### Which of the crystals that contain titanium has the formation energy we want

I used PBEsol in SIESTA 5.4.2 to find which of 14 crystals that contain titanium reaches a formation energy of −1.7815 eV/atom. The tolerance was 0.0700 eV/atom, and each run covered one candidate. From earlier calculations we have the mean nearest-neighbour distance for each candidate:

| candidate | mean nearest-neighbour distance (Å) |
|---|---|
| La2TiPbO6 (P4/mmm) | 2.158 |
| TiTaAl4Ni2 (Pmm2) | 2.543 |
| TiPtSi4 (Amm2) | 2.571 |
| Ti3CoPd2Ge3 (Amm2) | 2.476 |
| Ti5Ag3 (Amm2) | 2.748 |
| TiNbN2 (C2/m) | 2.137 |
| TiNbAl4Ru2 (P-4m2) | 2.675 |
| TiNi2Sn (Heusler) | 2.611 |
| TiAlCu (P3m1) | 2.662 |
| TiGe (R-3m) | 2.735 |
| Ti3Al4 (I4/mmm) | 2.762 |
| ZrTi2PtSi4 (Pm) | 2.488 |
| Ti2Nb2CN3 (Cmmm) | 2.142 |
| Ti3AlC2 (P6_3/mmc) | 2.221 |

Among crystals that contain titanium, a larger mean nearest-neighbour distance mostly goes with a higher formation energy. That is what earlier results show. It guided my choice here.

1. I started with TiPtSi4, which gives −0.3374 eV/atom.
2. Too high, so I picked TiNbN2, whose mean nearest-neighbour distance is smaller at 2.137 Å. Its result is −1.7985 eV/atom.

So this is the crystal that meets −1.7815 eV/atom.